Question: which of 12 crystals that contain lithium has an effective hole mass of 2.4 mₑ, within 0.1 mₑ? The effective hole mass is calculated with PBEsol in GPAW, one candidate at a time. Each candidate's band gap, taken from earlier calculations:

```
candidate            band gap (eV)
Li4Mg4Bi3As (P-43m)            0.5
NaLiIn2Se4 (I-4)               1.5
Li9Bi2Sb (Immm)                0.5
Rb2Li2SeS (Pmm2)               2.5
SrLiAl2InP4 (P-42m)            0.9
LiClO3 (Pnma)                  5.0
KNaLi2Te2 (Pmma)               2.0
LiNbS3 (R-3)                   0.9
Sr2Li2TeC (Pmn2_1)             0.6
Cs2LiAgCl4 (P4mm)              2.5
CsLiSe (P4/nmm)                2.4
SrLiAl3P4 (P-43m)              1.4
```

The choice is guided by earlier results for crystals that contain lithium: a larger band gap has mostly come with a larger effective hole mass.

1. The first candidate, Cs2LiAgCl4, gives 1.6 mₑ.
2. The result is too low. Next comes LiClO3, whose band gap is larger (5.0 eV). It gives 2.3 mₑ.

That matches the target of 2.4 mₑ, so this is the crystal sought, found after two runs.